# Finding the pressure that gives Ta3Re7 (P3m1) a chosen volume per atom

The goal here is to find the pressure at which Ta3Re7 (P3m1) has a volume per atom of 15.873 Å³, within 0.020 Å³. We answer this with SevenNet-0, using SevenNet. Calculations are available at 0, 2, 4 and 6 GPa and at no other settings.

As a starting point, we take 0 GPa. The result is 16.081 Å³.

We know that pressure lowers the volume per atom. With the current value too high, this points to 2 GPa as the next setting, which gives 15.971 Å³.

From the last two runs, a linear estimate gives about 3.8 GPa. The run at 4 GPa, the nearest setting available, yields 15.865 Å³.

That is close enough to 15.873 Å³, and no further runs are needed.